Out of 15 crystals of space group Pmn2_1 that contain sulfur, we want the one with a formation energy of -0.93 eV/atom, give or take 0.02 eV/atom. Each candidate gets its own PBE+D3(BJ) run in VASP 6.6.1. Earlier calculations gave the volume per atom for every candidate. The table lists them.

| candidate | volume per atom (Å³) |
|---|---|
| Bi2S2ICl | 27.5 |
| Mo2SeS3 | 17.9 |
| WMoSe3S | 19.2 |
| Sb2S2IBr | 27.4 |
| Sb2SeSI2 | 29.8 |
| W2SeS3 | 18.1 |
| SbAsS3 | 22.3 |
| VMoTeS3 | 18.5 |
| Nb2TeS3 | 20.5 |
| VReTeS3 | 18.3 |
| Sb4Se3S3 | 25.0 |
| WMoTe2SeS | 21.4 |
| Mo2Se3S | 19.1 |
| Sb2TeSI2 | 31.6 |
| VWTeS3 | 18.7 |

Earlier results for crystals of space group Pmn2_1 that contain sulfur show a pattern. Those with a larger volume per atom mostly have a higher formation energy. We use that to pick the next candidate.

We start with Sb4Se3S3. Its formation energy comes out at -0.32 eV/atom.

That's above the target. We go for a smaller volume per atom: Mo2SeS3, with 17.9 Å³. Result: -0.92 eV/atom.

So the answer is Mo2SeS3, with -0.92 eV/atom. We needed two runs to get there.